Finding the pressure that gives AlAgS2 (I-42d) a chosen lattice parameter c

The aim is to find the pressure at which AlAgS2 (I-42d) has a lattice parameter c of 10.374 Å, within 0.009 Å. Method: HSE06 in VASP. The available settings are 0, 1, 2 and 3 GPa, and no others can be run.

A run at 2 GPa yields 10.257 Å.

The value so far is too low. Since pressure usually shortens the lattice parameters, the next setting is 1 GPa. It gives 10.316 Å.

The last two results, joined by a straight line, hit the target at about 0.0 GPa. A run at 0 GPa, the nearest setting, gives 10.379 Å.

The result lies within the tolerance, so no further run is needed.